Our goal is a maximum zone-centre phonon frequency without LO shift of 513 cm⁻¹, within 10 cm⁻¹, and the candidates are 13 crystals that contain magnesium. Each is calculated separately with MACE-MPA-0 using MACE. Before the search begins, it helps to recall the volume per atom of each candidate, which earlier calculations have already provided. These values are given in the following table.

```
candidate      structure  volume per atom (Å³)
Mg2Hf        cubic Laves                 21.48
Mg3Zn2CdSe6         P31m                 26.50
Mg3BiAs2P          P-6m2                 29.84
MgTiPd2           P4/mmm                 16.28
MgCd2SnO4           P3m1                 15.99
MgPbO3               R3c                 12.50
MgS               P6_3mc                 23.22
Y2Mg3Bi4           P-43m                 37.84
Mg6TeSe4S           P3m1                 27.60
Mg2BiCl              R3m                 28.01
MgZn2CdSe4            Cm                 26.18
RbMg2AsSe          I-4m2                 32.58
MgZn4CoO6           P3m1                 12.34
```

The choice of candidates is guided by what earlier results show for crystals that contain magnesium, namely that those with a larger volume per atom mostly have a lower maximum zone-centre phonon frequency without LO shift.

Taking Y2Mg3Bi4 first, we obtain 222 cm⁻¹.

Being below the target, the result points toward a smaller volume per atom, so we calculate MgTiPd2 (16.28 Å³) and find 249 cm⁻¹.

Since the value lies below the target, we turn to a crystal with a smaller volume per atom, namely MgZn4CoO6 with 12.34 Å³, and obtain 525 cm⁻¹.

A linear estimate from the last two results places the target at a volume per atom of roughly 12.51 Å³. Among those left, MgPbO3, with 12.50 Å³, is nearest, and its result is 603 cm⁻¹.

Contrary to the rule of thumb, MgPbO3 takes us further from the target. The volume per atom evidently does not decide everything, and we carry on. Because the last value is too high, the next candidate should have a larger volume per atom. MgCd2SnO4, at 15.99 Å³, is chosen and yields 513 cm⁻¹.

Because this result meets the target of 513 cm⁻¹ within the tolerance, this crystal is the one the search was after.